The question is at which share of Se replaced by S the band gap of HfSn3Se8 (single layer) reaches 1.153 eV, within 0.050 eV. I answered it with HSE06@PBE calculations in GPAW 26.7.0. The crystal structures were relaxed beforehand with PBEsol, not with the method used for these values. The settings available are 0, 25, 62.5, 75 and 100 %. No other values can be run.

I started at 0 %, which gives 0.906 eV. Since the opening run sat at an extreme of the available settings and fell short, there is only one direction left to go. The next choice is therefore 25 %, which gives 0.941 eV. That step went the right way but not far enough, so the next run is further on, at 62.5 %. It gives 1.153 eV. The result is within the tolerance around the target, which ends the search after three runs.